This search covers 16 crystals of four elements and looks for a band gap on the k-point mesh of 3.4 eV within 0.2 eV, using PBE+U as implemented in VASP 6.6.1 for one candidate after another. A gap below 0.1 eV counts as zero.

The table below lists the formation energy of each candidate, taken from earlier calculations.

| candidate | structure | formation energy (eV/atom) |
|---|---|---|
| CsRb2Ni2F7 | I4/mmm | -2.668 |
| Na8V2Cu3O10 | Cm | -1.598 |
| CsNa2CoF5 | P4/mbm | -2.646 |
| Mn4Fe3PtO12 | P-1 | -1.677 |
| ZnCr4PdO8 | F-43m | -1.979 |
| Na2GaCoF7 | Imma | -2.844 |
| Rb3K3MnO4 | P6_3mc | -1.380 |
| MnZnCrO4 | C2/c | -2.117 |
| RbNa7Fe2O6 | C2/m | -1.544 |
| AlTl2NiF7 | Imma | -2.792 |
| SrLiNiF6 | P-31c | -3.015 |
| Cs2Li4Fe2O5 | P2_1/c | -1.690 |
| InCoAg2F7 | Imma | -2.126 |
| LiFeAgO2 | C2/c | -1.294 |
| ZnCr4FeO8 | Cm | -2.222 |
| Cs2KCr2F9 | P6_3/mmc | -3.102 |

To pick candidates we lean on earlier results for crystals of four elements: those with a higher formation energy mostly have a smaller band gap on the k-point mesh. The first candidate is Mn4Fe3PtO12. Its band gap on the k-point mesh comes out as 1.1 eV. To bring the value up we choose a lower formation energy: CsNa2CoF5 has -2.646 eV/atom and gives 3.0 eV. Fitting a straight line to the last two results gives an estimated formation energy of -2.850 eV/atom. Na2GaCoF7, at -2.844 eV/atom, is the best match left. It yields 3.3 eV. That meets the target of 3.4 eV within the tolerance, and the search stops here.